# Selecting from crystals that contain phosphorus by band gap

The aim is to find, among 13 crystals that contain phosphorus, a crystal whose band gap is 1.23 eV to within 0.05 eV. Candidates are calculated one after another using PBEsol+D3(BJ) in GPAW. The geometries were not optimised in these runs but taken from relaxations performed with r2SCAN. The table below gives the known mean atomic mass for every candidate.

```
candidate      structure  mean atomic mass (u)
AlGa2In2P5            C2                    55
Ga3InSbP3             Cm                    67
AlGaAsP              R3m                    51
Ga6SbAs4P           P3m1                    73
In2BiP               R3m                   117
Cs2AuPCl6         P4/mmm                    71
Ag6SbPTe6            R3m                   112
Al4Tl4Sb3AsP4       P3m1                    93
InP             wurtzite                    73
In4SbAs2P          P-42m                    95
Ga6As5P               Cm                    69
AlIn3Sb2P2            C2                    85
Al2InAsP2           Imm2                    51
```

In earlier results for crystals that contain phosphorus, the mean atomic mass and the band gap mostly move in opposite directions, so that a higher mean atomic mass tends to accompany a smaller band gap. This informs the choice of candidate.

Calculation begins with In2BiP, which gives 0.00 eV.

The result is too low, so a crystal with a lower mean atomic mass is taken next: Ga6As5P, with a mean atomic mass of 69 u. It gives 0.68 eV.

Being too low, the last result points to a lower mean atomic mass. AlGaAsP, with 51 u, is calculated next and gives 1.21 eV.

This is the crystal that was sought, and the search ends here.